**Identifying a crystal with a specified Fermi velocity among crystals of space group Pmm2**

Which of 9 crystals of space group Pmm2 has a Fermi velocity of 8.7 ×10⁵ m/s, within 0.2 ×10⁵ m/s? Candidates are calculated one at a time with MS2 in VASP. The geometries were taken from earlier relaxations with PBE.

Each candidate is listed below with its known mean atomic mass.

```
candidate	mean atomic mass (u)
CoPdSiGe	67
RuWCN	78
HfSiSnC	84
CoPtSiGe	89
CoNiSiGe	55
CoIrSiGe	88
SiSnPbC	92
SnGeSiC	58
Ti2BrN	47
```

The choice was guided by earlier results for crystals of space group Pmm2, in which a higher mean atomic mass mostly comes with a higher Fermi velocity.

The search begins with RuWCN, which gives 3.8 ×10⁵ m/s. Since the value is too low, the next candidate should have a higher mean atomic mass. SiSnPbC (92 u) is chosen and gives 8.6 ×10⁵ m/s. This is the crystal being searched for, and the search ends after two runs.